The question here is which of 10 crystals of space group P4_2/nmc reaches a volume per atom of 23.69 Å³, within 0.50 Å³. Candidates are calculated one after the other with r2SCAN, using VASP 6.6.1. Below, the candidates are listed with their mean atomic mass, which did not need to be calculated for the search.

```
candidate  mean atomic mass (u)
Mg3As2                       45
ZrSe2                        83
Zn3P2                        52
Zn3As2                       69
Sn2OF2                       58
TiO2                         27
ZrS2                         52
SnO2                         50
ZrO2                         41
TiSe2                        69
```

Earlier results for crystals of space group P4_2/nmc show that those with a higher mean atomic mass mostly have a larger volume per atom. This guides the choice of candidates.

The search begins with ZrO2, which gives 11.30 Å³.

Too low, so the next choice is ZrSe2, whose mean atomic mass is higher (83 u). The result is 24.15 Å³.

This crystal fits the search, and no further candidates are needed.